### Finding a crystal with a given longitudinal speed of sound among crystals that contain gallium

Which of 15 crystals that contain gallium has a longitudinal speed of sound of 5.3 km/s, within 0.1 km/s? The longitudinal speed of sound is calculated for one candidate at a time, with SevenNet-0 in SevenNet.

The table below gives the known mean atomic mass of each candidate.

| candidate | structure | mean atomic mass (u) |
|---|---|---|
| AlGaCoRu | P4mm | 64.18 |
| Li2Ga2TeSe3 | C2 | 64.73 |
| Ga2Ni2Sn | P4/mbm | 75.11 |
| Ga5Sb2As2P | R3m | 77.30 |
| GaInAs2 | I-42d | 83.60 |
| AlGaIn2Se6 | Cm | 80.02 |
| YGa4N5 | R-3m | 43.78 |
| Ga2GeSe | I-42d | 72.76 |
| Al2Ga3Sb2As3 | I-4m2 | 73.14 |
| GaIn4Sb2As3 | Cm | 99.73 |
| AlGa2InSb4 | R3m | 96.04 |
| AlGaInN3 | Cc | 42.26 |
| KNaGa2O4 | P1 | 33.19 |
| AlGa9In2N12 | Cm | 43.84 |
| V2AlGaO6 | R3 | 29.46 |

For crystals that contain gallium, those with a higher mean atomic mass mostly have a lower longitudinal speed of sound. This guides the choice. First candidate: AlGaInN3. Result: 7.0 km/s. That is too high. So a crystal with a higher mean atomic mass is next: Li2Ga2TeSe3, with 64.73 u. It gives 3.3 km/s. Below the target. The next candidate, YGa4N5, has a lower mean atomic mass of 43.78 u. It gives 6.9 km/s. This is too high, so we need a higher mean atomic mass. AlGaCoRu has 64.18 u. Its result is 5.8 km/s. Step back over the results. The rule and the values so far bound the mean atomic mass from 64.18 u to 64.73 u. No untried candidate fits inside these bounds. Best value reached: 5.8 km/s, for AlGaCoRu. Runs made in total: four runs.